## Searching crystals of three elements for a wanted mean nearest-neighbour distance

The question is which of 8 crystals of three elements has a mean nearest-neighbour distance of 2.064 Å, within 0.030 Å. The mean nearest-neighbour distance is calculated for one candidate at a time with PBE in VASP. Each candidate's mean atomic mass is already available and appears in the table below.

```json
[
  {"candidate": "Fe3Ni3Pt", "structure": "R3m", "mean atomic mass (u)": 77.0},
  {"candidate": "Al3Ga5N8", "structure": "Cm", "mean atomic mass (u)": 33.9},
  {"candidate": "ZnIn2Se4", "structure": "I-42m", "mean atomic mass (u)": 87.3},
  {"candidate": "Cd3Ni3Au2", "structure": "Pmmm", "mean atomic mass (u)": 113.4},
  {"candidate": "AlWN2", "structure": "P-3m1", "mean atomic mass (u)": 59.7},
  {"candidate": "LiHgSn", "structure": "P6_3/mmc", "mean atomic mass (u)": 108.7},
  {"candidate": "NbBrO2", "structure": "P4/mmm", "mean atomic mass (u)": 51.2},
  {"candidate": "NiPO4", "structure": "P3_121", "mean atomic mass (u)": 25.6}
]
```

Earlier results for crystals of three elements show that those with a higher mean atomic mass mostly have a larger mean nearest-neighbour distance. This guides the choice of the next candidate. NiPO4 is calculated first and gives 1.601 Å. Too low, so I pick AlWN2, whose mean atomic mass is higher at 59.7 u. Its result is 2.069 Å. The search is complete after two runs, since this crystal is the one that was looked for.